The search covers 10 crystals that contain zirconium for a Young's modulus of 343.2 GPa ± 7.0 GPa. Each candidate is calculated separately with PET-OMat-S in UPET.

The candidates and their formation energies, from earlier calculations:

| candidate | formation energy (eV/atom) |
|---|---|
| ZrHf5N6 (P-3m1) | −1.81 |
| Zr5C2N3 (R-3m) | −1.50 |
| ZrCo3P2 (P6/mmm) | −0.72 |
| ZrHfTi2Si4 (Pm) | −0.81 |
| Zr2TaGe6 (C222) | −0.44 |
| ZrNb3Mo2C3 (P3m1) | −0.40 |
| Zr2CuAgSi4 (P-4m2) | −0.42 |
| Zr3SiC4 (P6_3mc) | −0.32 |
| Zr2PN (R-3m) | −1.48 |
| Zr2Nb4C3 (P-3m1) | −0.53 |

Among crystals that contain zirconium, a higher formation energy has mostly gone with a lower Young's modulus in earlier results. The search uses this to choose candidates.

ZrHfTi2Si4 is calculated first and gives 221.9 GPa. ZrHf5N6 follows, chosen for its lower formation energy of −1.81 eV/atom. Result: 342.8 GPa. ZrHf5N6 gives 342.8 GPa, which meets 343.2 GPa. Total: two runs.